Selecting a crystal with a prescribed effective electron mass from crystals that contain lithium

Which of 10 crystals that contain lithium has an effective electron mass of 0.309 mₑ, within 0.010 mₑ? The effective electron mass is calculated with PBE in FLEUR for one candidate at a time. The structures were taken from an earlier relaxation with PBEsol.

The band gap of the candidates, as obtained in earlier calculations, is summarised in the following table.

| candidate | structure | band gap (eV) |
|---|---|---|
| LiBiO3 | C2/m | 1.162 |
| LiSbS2 | R-3m | 0.951 |
| Li3NbS4 | P-43m | 2.830 |
| Li2SnO2 | P-3m1 | 0.803 |
| Li3N | P6/mmm | 1.105 |
| Li3Bi | Fm-3m | 0.381 |
| LiSbSe2 | R-3m | 0.585 |
| Cs2LiAlH6 | Fm-3m | 2.285 |
| Li2YInO4 | I-4m2 | 2.703 |
| Li3AgF4 | Im-3m | 1.889 |

Within crystals that contain lithium, earlier results link a larger band gap to a larger effective electron mass in most cases. The candidates are chosen accordingly.

1. First, LiBiO3 is calculated, giving an effective electron mass of 0.378 mₑ.
2. The result lies above the target. The search therefore moves to Li3N, whose band gap is smaller at 1.105 eV, and obtains 0.315 mₑ.

This crystal fulfils the condition, which concludes the search.